Using MS2 in GPAW 26.7.0, we calculate the effective electron mass of 11 crystals of four elements one by one until a value of 0.361 mₑ, within 0.010 mₑ, is found. Structural relaxation had been carried out with r2SCAN before the present calculations. Earlier calculations give the band gap for every candidate, as listed in the following table.

```
candidate,structure,band gap (eV)
LiScAg2Cl6,Fm-3m,2.052
Sc2GaInO6,R3,3.511
Mg2HfGeO6,Cc,3.551
AlGaIn2O6,Cm,1.645
HfTiPb2O6,P4mm,2.478
Sc2GaInS6,R3,1.983
Si2GeSnO8,Imm2,3.146
NaLiMg2F6,Amm2,7.632
Si2GeCO8,C2,5.262
Cs2AgSbCl6,Fm-3m,1.449
Sc2GaInSe6,R3,1.255
```

Among crystals of four elements, a larger band gap mostly goes with a larger effective electron mass, according to earlier results. The search uses this trend.

As the first candidate, Sc2GaInS6 has an effective electron mass of 0.500 mₑ. The value is too high. We therefore turn to Sc2GaInSe6, whose band gap is smaller at 1.255 eV, and obtain 0.276 mₑ. From the last two results, a linear estimate suggests a band gap of about 1.531 eV. Among the remaining crystals, Cs2AgSbCl6 (1.449 eV) is closest, and its value is 0.365 mₑ. This crystal meets the target, and no further candidates are examined.